The search is for a crystal among 12 crystals that contain lithium whose band gap is 1.428 eV within 0.100 eV. Calculations with PBEsol in ABINIT are done for one candidate at a time.

The following table lists the previously calculated mean nearest-neighbour distance of each candidate.

```
candidate,structure,mean nearest-neighbour distance (Å)
LiMgPtSn,F-43m,2.7788
Li5SbO5,C2/m,1.9648
Li3As,P6_3/mmc,2.5280
LiNbO3,R3c,1.9153
LiPd,CsCl type,2.5473
LiCuBr2,Pmn2_1,2.4422
LiGaS2,P-3m1,2.4926
K2LiBiI6,Fm-3m,3.1566
Li3VS4,P-43m,2.2590
LiAu,R-3m,2.7075
Li2TiSiO5,P4/nmm,1.7408
BaLiCl3,cubic perovskite,2.5981
```

The choice was guided by a trend seen in earlier results for crystals that contain lithium: a larger mean nearest-neighbour distance mostly comes with a smaller band gap.

LiNbO3 was calculated first and gives 3.494 eV. Too high a value is obtained, so the search moves to a larger mean nearest-neighbour distance. LiGaS2, at 2.4926 Å, gives 1.377 eV. The result lies within tolerance, so this is the crystal being searched for.